Which strain along [110] under uniaxial stress brings the uniaxial stress of AgAuSn (I4/mmm) to 2.3 GPa, within 0.3 GPa, was established by successive PBEsol calculations with the unnamed code. Calculations are available only at -3, -1.5, +1.5 and +3 %, so the search is confined to these settings.

The search begins at -3 %, where the value is -3.1 GPa. Because more stretching needs more tensile stress, a result that is too low points to the side of the range where -1.5 % lies, and the run at that setting gave -1.1 GPa. According to a linear estimate from the last two runs, the target lies near +1.0 %. At +1.5 %, the nearest setting available, the calculation yields 1.6 GPa. A further step in the same direction, to +3 %, yields 2.4 GPa. This is close enough to the target of 2.3 GPa, and the search ended after four runs. Interpolated between the runs, the setting for exactly 2.3 GPa lies at about +2.81 %.

In the table below, the runs described above appear in the sequence in which they were performed.

| strain (%) | uniaxial stress (GPa) |
|---|---|
| -3 | -3.1 |
| -1.5 | -1.1 |
| 1.5 | 1.6 |
| 3 | 2.4 |